Matching a target density within a set of crystals that contain copper

This search asks which of 11 crystals that contain copper reaches a density of 9.84 g/cm³, within 0.30 g/cm³. The density is computed for a single candidate at each step, with PBEsol in VASP.

The table below gives the known mean atomic mass of each candidate.

<table>
<tr><th>candidate</th><th>mean atomic mass (u)</th></tr>
<tr><td>In4Cu3 (I4/mmm)</td><td>93</td></tr>
<tr><td>La2CuP2Se (P-6m2)</td><td>80</td></tr>
<tr><td>HfCu (Cm)</td><td>121</td></tr>
<tr><td>Al2CuSn (P4mm)</td><td>59</td></tr>
<tr><td>Cu2HgSiS4 (I-42m)</td><td>61</td></tr>
<tr><td>CoCu3Pt3 (Imm2)</td><td>119</td></tr>
<tr><td>Zn2CuO3 (Cm)</td><td>40</td></tr>
<tr><td>CoCuAgSn (Pmm2)</td><td>87</td></tr>
<tr><td>InCuAg (P-6m2)</td><td>95</td></tr>
<tr><td>Mn3CuC (Pm-3m)</td><td>48</td></tr>
<tr><td>MgMnCu4Si2S8 (Pm)</td><td>40</td></tr>
</table>

In earlier results for crystals that contain copper, mean atomic mass and density mostly rise together: a higher mean atomic mass tends to mean a higher density. For MgMnCu4Si2S8, the first candidate, we obtain 3.71 g/cm³. The value falls short, so we look for a higher mean atomic mass. CoCuAgSn has 87 u and gives 9.91 g/cm³. With this result within the tolerance, we have found our crystal after two runs in total.